**Adjustment of biaxial strain in the (0001) plane to meet a band gap specification for GaIn2P3 (P3m1)**

The task is to locate the biaxial strain in the (0001) plane at which GaIn2P3 (P3m1) reaches a band gap of 0.362 eV, with a tolerance of 0.008 eV. Calculations were done with PBE in Quantum ESPRESSO. Only the following settings can be checked: -1, 0, +1 and +2 %.

A first calculation at 0 % returns 0.425 eV. A second point is needed to find the direction, as the value is too high. At +2 % it is 0.343 eV.

Since the results at 0 % and +2 % bracket the target, the next run is at +1 %, which lies between them. Result: 0.384 eV. Result of the search: no setting found. The target, 0.362 eV, falls between the values for the neighbouring settings +1 % and +2 %, and neither is close enough. +2 % is nearer, at 0.343 eV. Interpolating linearly, the target would be reached at about +1.5 %.